# Memo: which of the crystals of four elements meets the wanted mean nearest-neighbour distance

This memo covers a search through 11 crystals of four elements for a mean nearest-neighbour distance of 2.366 Å, with a tolerance of 0.050 Å. I run r2SCAN calculations in the unnamed plane-wave code on one candidate at a time. Known values of the mean atomic mass for all candidates:

| candidate | mean atomic mass (u) |
|---|---|
| Cs2GePbBr6 (Fm-3m) | 103 |
| Y2AgAuSb4 (P-4m2) | 121 |
| V2MnCdO7 (C2) | 35 |
| NaMg2Ta3O10 (P4/mmm) | 48 |
| GaInTeS2 (Cc) | 75 |
| TiSnP2N6 (Imm2) | 31 |
| Hf3TaSiGe (Ama2) | 136 |
| ZrTi2VN2 (Amm2) | 44 |
| KSc2TaO6 (P4mm) | 41 |
| AlInTlAs3 (Cm) | 95 |
| Ba3ZrTi2O9 (Amm2) | 50 |

I picked the candidate using earlier results for crystals of four elements, where the mean nearest-neighbour distance is mostly larger when the mean atomic mass is higher. The first calculation, for Cs2GePbBr6, gives a mean nearest-neighbour distance of 3.045 Å. Since the result is above the target, I picked a crystal with a lower mean atomic mass: NaMg2Ta3O10, at 48 u. It gives 2.035 Å. A straight line through the last two points gives a target mean atomic mass of roughly 66 u. Among those left, GaInTeS2 is closest at 75 u, and its result is 2.400 Å. This is the crystal I was looking for, so the search ends here.